### Search over pressure for a target minimum optical phonon frequency in YAlO3 (P3m1)

The aim here is to find the pressure at which YAlO3 (P3m1) has a minimum optical phonon frequency of 140 cm⁻¹, within 1 cm⁻¹. The minimum optical phonon frequency was calculated with PBEsol in VASP 6.6.1. Only the settings 0, 2, 4 and 6 GPa are accessible in these calculations.

At 6 GPa, the first calculation yields 154 cm⁻¹. Because the first run was made at an extreme setting and its value came out too high, the search can move in one direction only. With 2 GPa, the result is 145 cm⁻¹. Fitting a straight line to the last two points gives an estimate of about −0.2 GPa. The next run is at the nearest available setting, 0 GPa, and gives 140 cm⁻¹. With this, the target of 140 cm⁻¹ is met within the tolerance, and the search is finished after three runs.